# Finding the biaxial strain in the (010) plane that gives CaH2 (Pnma) a chosen volume per atom

For CaH2 (Pnma) we are looking for the biaxial strain in the (010) plane that gives a volume per atom of 11.61 Å³, with a tolerance of 0.02 Å³. The calculations use PBE in Quantum ESPRESSO 7.5. The list of possible settings is short: -2.4, -1.6, -0.8 and 0 %. Nothing outside that list can be run.

First we try 0 %. The result is 11.88 Å³.

The result is too high. It helps to recall that stretching a crystal usually gives it more volume. Following that, we try −0.8 %, which gives 11.74 Å³.

A straight line through the last two runs reaches the target at about −1.54 %. The nearest setting we can use is −1.6 %, and it gives 11.60 Å³.

This is close enough to 11.61 Å³, and we can stop after three runs.